Our task is to find the pressure that brings the band gap of BiFeO3 (R3c) to 1.90 eV, within 0.01 eV. Each trial is a calculation with PBEsol+U, run in SIESTA. The choice is restricted. Runs are possible at 0, 1.5, 3, 4.5 and 6 GPa, and not at values in between.

A first calculation at 0 GPa gives 1.96 eV. The first setting tried was the outermost one available. The value it produced was too high. Only one direction is left open. The next run uses 1.5 GPa and returns 1.93 eV.

Drawing a straight line through the last two results, we expect the target near 3.0 GPa. We run at 3 GPa, the closest setting available, and obtain 1.90 eV. This meets the target of 1.90 eV within the tolerance. The search took three runs.

All runs mentioned above are shown in the table below. Their order follows the order of the work.

```
pressure (GPa)  band gap (eV)
0                        1.96
1.5                      1.93
3                        1.90
```